### Search among crystals of four elements for a set band gap

Task: find which of 10 crystals of four elements has a band gap of 1.110 eV, within 0.090 eV. The band gap is calculated for one candidate at a time, with WC in SIESTA.

Earlier calculations give the formation energy of each candidate:

| candidate | structure | formation energy (eV/atom) |
|---|---|---|
| Ba2ZrPbO6 | P4/mmm | -2.6686 |
| Mg2ZrHfO6 | P4/mmm | -2.7208 |
| Ba3Ti2SnO9 | Cmmm | -3.1075 |
| HfVCN | R3m | -1.2543 |
| KYHf2Te6 | Amm2 | -0.7321 |
| Mg2Zn5CdO8 | Pm | -1.7624 |
| Li2CoGeO4 | P2/m | -1.7483 |
| ZnCd3Te2S2 | Pm | -0.4452 |
| Sr2HfSnO6 | I4/m | -3.0575 |
| Zn3Cd2Se2S3 | R3m | -0.6337 |

In earlier results for crystals of four elements, formation energy and band gap mostly move in opposite directions. A higher formation energy points to a smaller band gap. The next candidate is picked on that basis. Run 1 is Li2CoGeO4. The band gap comes out at 0.000 eV. Too low. We choose Ba2ZrPbO6, with a lower formation energy of -2.6686 eV/atom. It gives 1.071 eV. This is the crystal that was looked for. The search ends after two runs.